Pressure as a control parameter for the mean nearest-neighbour distance of SiC (P6_3mc)

For SiC (P6_3mc), the pressure is varied until the mean nearest-neighbour distance comes within 0.002 Å of 1.869 Å, with each setting calculated in UPET at the PET-MAD-S 1.6+D3(BJ) level. Runs are possible at the following settings only: 0, 4, 8 and 12 GPa.

At 0 GPa, a value of 1.879 Å is obtained in the first run.

Because pressure usually brings the atoms closer together and the current value is too high, 4 GPa is chosen for the next run. It yields 1.868 Å.

This is within the tolerance around the target of 1.869 Å, and the search is ended after two runs.